Out of 9 crystals that contain bismuth, the aim was to find one with a minimum direct gap of 1.626 eV, allowing 0.080 eV. Candidates were calculated one after another with PW91 in FLEUR MaX-R8.1. Before these calculations, the crystal structures had been relaxed with PBEsol.

For every candidate, the mean atomic mass had been known beforehand. The table below gave it.

| candidate | structure | mean atomic mass (u) |
|---|---|---|
| LuAl2BiO6 | Fm-3m | 53.39 |
| Bi2SCl2O | P-4m2 | 89.49 |
| AlBiO3 | cubic perovskite | 56.79 |
| LiBiSe2 | R-3m | 93.47 |
| NaBiSe2 | R-3m | 97.48 |
| RbK2BiCl6 | Fm-3m | 58.53 |
| Cs2CuBiCl6 | Fm-3m | 75.10 |
| BiF3 | ReO3 type | 66.49 |
| ScBiO3 | cubic perovskite | 60.39 |

For crystals that contain bismuth, earlier results indicated that a higher mean atomic mass mostly went with a smaller minimum direct gap. We used this to choose among the candidates. The first candidate was BiF3, whose minimum direct gap came out as 3.098 eV. Since the last result was too high, a candidate with a higher mean atomic mass was taken. For LiBiSe2 (93.47 u), 0.974 eV was obtained. The linear estimate from the last two runs was a mean atomic mass of about 85.19 u. Among the crystals left, Bi2SCl2O, at 89.49 u, was nearest, and its calculation gave 1.610 eV. The value was close enough to 1.626 eV, and the search stopped with this crystal.